# Finding the biaxial strain in its plane that gives GaTe (single layer) the maximum zone-centre phonon frequency without LO shift we want

Here we're looking for the biaxial strain in its plane that gives GaTe (single layer) a maximum zone-centre phonon frequency without LO shift of 280.5 cm⁻¹, within 1.0 cm⁻¹. The calculations are done with r2SCAN in GPAW 26.7.0. We can only run it at 0, +1.5, +3 and +6 %, so those are the settings to pick from.

First try: 0 %, which gives 290.3 cm⁻¹. Here the first run already used the outermost setting and landed too high. With only one side left to try, we take +1.5 %, and the result is 285.9 cm⁻¹. The linear estimate from the last two runs puts the target at about +3.3 %. At +3 %, the nearest option, we get 281.0 cm⁻¹. So we're within the tolerance, and that ends the search.